### Search over share of Ti replaced by Ta for a target density of BaTiO3 (cubic perovskite)

At which share of Ti replaced by Ta does the density of BaTiO3 (cubic perovskite) reach 5.848 g/cm³, within 0.100 g/cm³? This is determined by calculations with SevenNet-0 in SevenNet 0.13.0. No settings other than 0, 33.3, 66.7 and 100 % can be run.

Run 1, at 66.7 %: 7.694 g/cm³. This is too high. The direction is not known from one run, so a second run is made at 0 %. It gives 5.893 g/cm³. The value is within the tolerance, and the search was stopped here, after two runs.